The strain along [001] under uniaxial stress at which BaZrO3 (cubic perovskite) attains a density of 6.094 g/cm³, within 0.007 g/cm³, is sought through calculations with optB88-vdW in CP2K. The runs are restricted to -2, -1, 0, +1 and +2 %.

A first calculation at 0 % yields 6.060 g/cm³. With the current value too low, the search moves to −1 %, because stretching a crystal usually lowers its density. This setting gives 6.095 g/cm³. As this lies within the tolerance, no further runs are needed. The search took two runs. Interpolation between the runs places the exact value of 6.094 g/cm³ at about −0.97 %.